# Which biaxial strain in the (0001) plane gives the wanted in-plane stress for KAlMo2O8 (P-3m1)

Target: an in-plane stress of -3.8 GPa for KAlMo2O8 (P-3m1), within 0.4 GPa. The setting to vary is the biaxial strain in the (0001) plane. All runs use PET-OMat-S in UPET. The search is limited to -2.4, -1.2, +1.2 and +2.4 %. Runs cannot be made at any other setting.

At +1.2 %, the first calculation gives 1.8 GPa.

The value so far is too high. It is known that more stretching needs more tensile stress. The next setting is therefore -1.2 %. It gives -1.9 GPa.

The last two runs define a straight line. It meets the target near -2.4 %. The run is made at -2.4 %, the nearest setting, and gives -3.8 GPa.

The result meets the target of -3.8 GPa within the tolerance. The search stops after three runs.